TiCoSi (P-62m): mean nearest-neighbour distance against strain along [1-100] under uniaxial stress

The task is to find the strain along [1-100] under uniaxial stress for which the mean nearest-neighbour distance of TiCoSi (P-62m) equals 2.388 Å, allowing 0.001 Å. Runs are done with PBE in VASP. Possible settings for the runs: -3, -2, -1 and 0 % only.

First run at 0 %: 2.414 Å. The result is too high, and stretching a crystal usually moves its atoms apart. Moved to −1 % accordingly, which gives 2.405 Å.

From a linear estimate the target lies at about −2.9 %. The run at −3 %, as near as is available, gives 2.388 Å. Inside the tolerance, so search finished. Total: three runs.